# Search among crystals of the Cu3Au type for a given elastic constant C44

Using PET-OMAD-S in UPET, candidates from 10 crystals of the Cu3Au type are calculated in turn to find an elastic constant C44 of 262.44 GPa, within 8.00 GPa.

The candidates, with volume per atom as known from earlier calculations:

```json
[
  {"candidate": "ScGa3", "volume per atom (Å³)": 16.548},
  {"candidate": "Ag3Bi", "volume per atom (Å³)": 19.596},
  {"candidate": "Cd3Au", "volume per atom (Å³)": 19.057},
  {"candidate": "ScAl3", "volume per atom (Å³)": 16.863},
  {"candidate": "VIr3", "volume per atom (Å³)": 13.649},
  {"candidate": "ScIn3", "volume per atom (Å³)": 21.993},
  {"candidate": "BaBi3", "volume per atom (Å³)": 32.389},
  {"candidate": "NbIr3", "volume per atom (Å³)": 14.643},
  {"candidate": "TiPd3", "volume per atom (Å³)": 14.456},
  {"candidate": "CuAg3", "volume per atom (Å³)": 15.358}
]
```

Guide for the choice: in earlier results for crystals of the Cu3Au type, volume per atom and elastic constant C44 mostly move in opposite directions, a larger volume per atom with a lower elastic constant C44.

1. First candidate: CuAg3, with an elastic constant C44 of 57.25 GPa.
2. To raise the result, the next crystal has a smaller volume per atom: VIr3, at 13.649 Å³. Its calculation gives 264.92 GPa.

Close enough to 262.44 GPa, so this crystal is the one looked for.